Target: a density of states near the Fermi level of 1.36 states/eV per atom, within 0.04 states/eV per atom, among 9 crystals that contain cobalt. Method: PBEsol in Quantum ESPRESSO, one candidate per run. The geometries come from a prior relaxation with PBE, a method other than the one used for the properties. As a guide, the mean atomic mass of each candidate, already known, is listed in the following table.

| candidate | mean atomic mass (u) |
|---|---|
| Co2NiIr (R-3m) | 92.2 |
| Ca2VCoO6 (P4/mmm) | 28.6 |
| MnAl2Co (P4/mmm) | 42.0 |
| Y2AlCo2As (P4mm) | 66.3 |
| Al3CoNiRu (P4mm) | 49.9 |
| CoMo2 (fluorite) | 83.6 |
| Al6Co (Immm) | 31.5 |
| MnFeCo6 (P4/mmm) | 58.0 |
| FeCo2Ni (R-3m) | 58.1 |

Among crystals that contain cobalt, a higher mean atomic mass has mostly gone together with a higher density of states near the Fermi level in earlier results. The search uses this as a guide.

Candidate 1 is Ca2VCoO6, giving 0.43 states/eV per atom. Since the value is too low, the next crystal should have a higher mean atomic mass. The choice is Y2AlCo2As, at 66.3 u, and it yields 0.89 states/eV per atom. The value is too low. We move to a higher mean atomic mass and take Co2NiIr (92.2 u), which gives 1.36 states/eV per atom. With this the search is complete. This crystal meets the target of 1.36 states/eV per atom within the tolerance.